# Tuning the minimum direct gap of Ta2MoO8 (Cmm2) by pressure

This study addressed the pressure required for a minimum direct gap of 3.235 eV in Ta2MoO8 (Cmm2), within 0.010 eV. The minimum direct gap was calculated with GLLB-SC using GPAW 26.7.0. Structural relaxation had been performed beforehand with r2SCAN. Only the settings 0, 5, 10 and 15 GPa were available for the calculations.

At 15 GPa, the initial run resulted in 3.313 eV.

With the first result too high at an end of the available range, all remaining candidates lay on a single side. 10 GPa was tried next and gave 3.237 eV. The result was accordingly accepted as matching the target of 3.235 eV, and the search was stopped.